The aim is to find the biaxial strain in the (001) plane at which Ti3MoSi3Ge (Pm) has a density of 5.502 g/cm³, to within 0.010 g/cm³. Calculations use PBE in Quantum ESPRESSO 7.5. Runs are possible only at -1.5, 0, +1.5 and +3 %.

At +3 %, the first run gives 5.324 g/cm³. The last result is too low, and stretching a crystal usually lowers its density. The next setting is 0 %. It yields 5.473 g/cm³.

We go further in the same direction, to −1.5 %. The result is 5.542 g/cm³. No available setting meets the target. The results for the neighbouring settings −1.5 % and 0 % bracket 5.502 g/cm³, but both lie outside the tolerance. 0 % comes closest, at 5.473 g/cm³. Between the two, a straight line gives about −0.6 %.